Control of density in MoH3F3 (R3m) by pressure

At which pressure does the density of MoH3F3 (R3m) reach 4.76 g/cm³, within 0.03 g/cm³? This is answered by calculations with r2SCAN+D3(BJ) in VASP 6.6.1. Only the settings 0, 4, 8 and 12 GPa can be computed.

We begin at 0 GPa, which yields 4.50 g/cm³. The current value is too low, and pressure raises the density. Accordingly, 4 GPa is chosen next. It gives 4.67 g/cm³.

The direction was right, but the value is still short of the target. A run further along, at 8 GPa, gives 4.81 g/cm³. The target of 4.76 g/cm³ falls between the results of two adjacent settings, 4 GPa and 8 GPa. Both miss the tolerance. The nearer result belongs to 8 GPa and is 4.81 g/cm³. On a straight line between the two results, the target is reached at about 6.6 GPa.

The table below lists all runs described above, in the order in which they were made.

```
pressure (GPa)  density (g/cm³)
0                          4.50
4                          4.67
8                          4.81
```